For HfSe2 (CdI2 type) we set out to find the biaxial strain in the (0001) plane at which its strain normal to the plane reaches -0.579 %, within 0.100 %, by calculation with PBE+D3(BJ) in VASP. The calculations could only be carried out at -3, -1.5, +1.5 and +3 %, so the answer has to be read from these settings.

The search opened with a run at +3 %, which gave -1.250 %.
Since a crystal that is stretched in a plane usually gets thinner across it, and the value found so far was too low, the search shifted to -1.5 %, where the result was 0.541 %.
Drawing a straight line through the two most recent results puts the target near +1.3 %. We therefore chose +1.5 %, which is as close as the settings allow, and found -0.600 %.
Since this is within the tolerance, the search was complete.